# Tuning the volume per atom of ZrOs2 (P6_3/mmc) by biaxial strain in the (0001) plane

For ZrOs2 (P6_3/mmc) I look for the biaxial strain in the (0001) plane that brings the volume per atom to 16.083 Å³ within 0.040 Å³. The runs are PBEsol calculations done in VASP. For this question I am restricted to runs at -2.4, -1.2, 0, +1.2 and +2.4 %.

A first calculation at 0 % yields 16.479 Å³. So far the result is too high. It is known that stretching a crystal usually gives it more volume. This points me to -1.2 %, and that run gives 16.269 Å³. On a straight line through the last two runs the target lies at about -2.3 %, so I go to -2.4 %, the nearest setting on offer. It gives 16.064 Å³. With this value inside the tolerance, the search is complete after three runs.